Objective: identify which of 14 crystals that contain germanium has a minimum direct gap of 0.435 eV, within 0.100 eV. The minimum direct gap is calculated with PBE in GPAW, one candidate at a time. Mean nearest-neighbour distance for each candidate, from earlier calculations:

```
candidate              mean nearest-neighbour distance (Å)
Si4GePbN8 (F-43m)                                     1.92
ZnGeP2 (I-42d)                                        2.37
GeO2 (Pbcn)                                           1.90
SiGe2 (I-4m2)                                         2.44
Ti2GePbO6 (I4mm)                                      1.95
ZrNiGe (half-Heusler)                                 2.55
Si2GeSnO8 (Cmmm)                                      1.85
RbNaGeAs2 (Ima2)                                      2.78
Ge5SnN8 (Pm)                                          1.87
HfTiGe2O8 (I-4m2)                                     1.83
Si4GeSn (Imm2)                                        2.45
Ge2Bi2Te5 (Cm)                                        2.88
RbAgGeF6 (P3m1)                                       2.03
GeSn5N8 (Pm)                                          2.00
```

Within crystals that contain germanium, earlier results link a larger mean nearest-neighbour distance to a smaller minimum direct gap in most cases. The selection relies on this.

HfTiGe2O8 is calculated first. Its minimum direct gap is 2.918 eV.

Since the value exceeds the target, RbNaGeAs2 is chosen next for its larger mean nearest-neighbour distance of 2.78 Å. Result: 0.821 eV.

The last value is too high. Moving to a larger mean nearest-neighbour distance, the next candidate is Ge2Bi2Te5, with 2.88 Å. It gives 0.367 eV.

The target of 0.435 eV is met by this crystal, and the search stops here.